Setting the surface energy of Ta2C (CdI2 type) by varying the thickness of a film with (10-10) faces

The task is to find the thickness of a film with (10-10) faces at which Ta2C (CdI2 type) has a surface energy of 3.592 J/m², to within 0.004 J/m². Each run uses PBE in VASP. Runs can only be done at 5.4, 8.1, 10.8 and 13.5 Å. Nothing in between is available.

At 5.4 Å, the first calculation yields 3.491 J/m². Run 1 was at an end of the available range. The value was too low. The search continues on the one remaining side. Setting 10.8 Å gives 3.594 J/m². This meets the tolerance, which ends the search after two runs.